# Finding the strain along [010] under uniaxial stress that gives TeH3CCl3 (P2_1/c) a chosen volume per atom

We ask at which strain along [010] under uniaxial stress the volume per atom of TeH3CCl3 (P2_1/c) reaches 18.432 Å³, within 0.010 Å³, and answer with rev-vdW-DF2 calculations in VASP. Here the calculation accepts only a few settings, namely -2, -1, 0, +1 and +2 %.

We begin at −1 %, which gives 18.460 Å³.

So far the result is too high. We know that stretching a crystal usually gives it more volume. This points us to −2 %, and the run there gives 18.400 Å³.

Settings −2 % and −1 % are neighbours, and their results bracket 18.432 Å³. Neither result is close enough. We report −1 % as the closest, at 18.460 Å³, and a linear interpolation puts the target near −1.5 %.